## Finding the biaxial strain in the (0001) plane that gives AlSb (wurtzite) the minimum direct gap we want

The question here is at which biaxial strain in the (0001) plane the minimum direct gap of AlSb (wurtzite) reaches 0.93 eV, within 0.04 eV. We'll answer it with PBE calculations in Elk. Keep in mind that the choices are -2.4, -1.2, 0, +1.2 and +2.4 %. We can't do a run at any other setting.

Our first run is at -1.2 %, and it comes out at 1.11 eV. We're over the target. To see which way things go, we try -2.4 %, and that gives 1.28 eV. A linear estimate based on the last two runs says about +0.1 %. The nearest setting we have is 0 %, giving 0.94 eV. This result meets the target within the tolerance, and with three runs made, we're finished.